For ZnSiN2 (Pna2_1), we look for the shear strain between [010] and [001] that brings the band gap to 3.276 eV, within 0.008 eV. Each setting is calculated with PBE, using CP2K. Possible runs are restricted to the settings 0, +2.25, +4.5 and +6.75 %.

Starting at 0 %, the value comes out as 3.313 eV. First run: extreme setting, value too high. Only the settings on one side remain, so +4.5 % comes next. Result: 3.217 eV. Drawing a straight line through the last two points puts the target near +1.7 %. We run at +2.25 %, the closest setting, and get 3.272 eV. That is within tolerance: +2.25 % gives 3.272 eV, after three runs in all.